The question addressed here is at which pressure the minimum direct gap of ZrHfO4 (P4/mmm) reaches 3.38 eV, within 0.01 eV, and it is answered by AM05 calculations in ABINIT. The calculations start from crystal structures that had already been relaxed with PBE. Calculations are available only at 0, 2, 4 and 8 GPa, so the answer can be given only in terms of these settings.

A first calculation at 0 GPa gives a value of 3.29 eV. The opening run used a setting at the limit of the range, and its value turned out to be too low. This left only one side of the range open, so the search moved on to 2 GPa, where the value was 3.32 eV. The direction was right but the step was too small, so the search moves on to 4 GPa, where the result is 3.34 eV. Drawing a straight line through the two most recent runs places the target at roughly 8.0 GPa, so the next run is made at the nearest available setting, 8 GPa, and gives 3.38 eV. With this value inside the tolerance, the search is complete, having taken four runs in total.

For reference, the table that follows lists every run discussed so far, arranged in the sequence in which it was performed.

\begin{tabular}{lr}
\hline
pressure (GPa) & minimum direct gap (eV) \\
\hline
0 & 3.29 \\
2 & 3.32 \\
4 & 3.34 \\
8 & 3.38 \\
\hline
\end{tabular}